Task: among 15 crystals of space group P3m1, find one with a density of 5.229 g/cm³ ± 0.200 g/cm³. Candidates are calculated one by one with rev-vdW-DF2 in VASP 6.6.1. Known mean atomic masses of the candidates:

```
candidate     mean atomic mass (u)
TiSi3C4                       22.5
Ga5In3Se6S2                   76.9
TiWSe3S                       83.4
Pt4Te6SeS                    138.1
NbReTe3S                     115.7
Nb2Mo2Te5Se3                 104.4
V3WTe6Se2                    105.0
Ga2GeBi2Te7                  126.9
GaIn3Se4                      91.3
Ta3WTe2Se6                   121.3
TaWTe3S                      129.9
Ge3SnI8                      112.6
GaInSb2                      107.0
CdGeSb2Te5                   118.5
AlGa4InN6                     42.1
```

In earlier results for crystals of space group P3m1, the density is mostly higher where the mean atomic mass is higher. This was taken as a guide for the search among crystals of space group P3m1.

The first candidate is TiSi3C4. Its density comes out as 3.374 g/cm³. This is too low, so a crystal with a higher mean atomic mass is taken next: Ga5In3Se6S2, with 76.9 u. It gives 4.915 g/cm³. Linear estimate: mean atomic mass about 88.0 u. The closest remaining candidate is GaIn3Se4, at 91.3 u. Result: 5.271 g/cm³. This result meets the target of 5.229 g/cm³, so the crystal sought has been found, after three runs.